Ga2SeS (single layer): share of S replaced by Te needed for a given lattice parameter a

Target: a lattice parameter a of 3.923 Å (within 0.010 Å) for Ga2SeS (single layer). The share of S replaced by Te is varied and each setting is calculated with MACE-MPA-0+D3(BJ) in MACE 0.3.16. The entries for this crystal cover 0, 33.3, 66.7 and 100 % and no other settings.

A first calculation at 0 % yields 3.699 Å. Because the first run, at the end of the range, gave too low a value, all remaining candidates lie on one side. The next is 33.3 %, with a result of 3.761 Å. The change was in the right direction but too small. A run further on, at 100 %, gives 3.929 Å. This satisfies the tolerance. No more settings are tried.